Screening crystals of space group C2/m for a wanted Fermi velocity

Search over 10 crystals of space group C2/m for a Fermi velocity of 13.07 ×10⁵ m/s within 0.30 ×10⁵ m/s. Method: PBEsol in GPAW 26.7.0, one candidate per run.

Each candidate's mean nearest-neighbour distance, taken from earlier calculations, is listed below.

| candidate | mean nearest-neighbour distance (Å) |
|---|---|
| InSn | 3.29 |
| Cu3Ag | 2.57 |
| CoCu | 2.42 |
| AlPb | 2.98 |
| CoNi3 | 2.44 |
| Mn2CoIr | 2.44 |
| InPb | 3.28 |
| GaPb | 2.97 |
| TiAl | 2.74 |
| IrRu | 2.67 |

The choice is guided by earlier results for crystals of space group C2/m: a larger mean nearest-neighbour distance mostly means a higher Fermi velocity. The first run, for Cu3Ag, gives 10.23 ×10⁵ m/s. Too low, hence IrRu, with mean nearest-neighbour distance 2.67 Å, which is larger. It gives 6.45 ×10⁵ m/s. IrRu moves away from the target, so mean nearest-neighbour distance is not the only factor. Continuing. Since the value is too low, InPb follows, its mean nearest-neighbour distance being larger at 3.28 Å. It yields 10.84 ×10⁵ m/s. The result is too low. InSn, with the larger mean nearest-neighbour distance of 3.29 Å, follows and gives 13.19 ×10⁵ m/s. This crystal is therefore the answer, found after four runs.